The question was at which thickness of a hydrogen-capped film with (10-10) faces the band gap of SiGe (wurtzite) comes to 1.6 eV, within 0.1 eV. I answered it by calculations with GLLB-SC in GPAW. Before these calculations, the structures were relaxed with r2SCAN. Runs are possible only at the following settings: 6.8, 10.2, 13.6 and 16.9 Å.

A first run at 13.6 Å gave a value of 1.2 eV. The result is too low, but a single run cannot indicate the direction. A second run at 10.2 Å gave 1.3 eV. The value moved toward the target without reaching it. Continuing in the same direction, the run at 6.8 Å gave 1.7 eV. The target is therefore reached at 6.8 Å, where the value is 1.7 eV. This required three runs.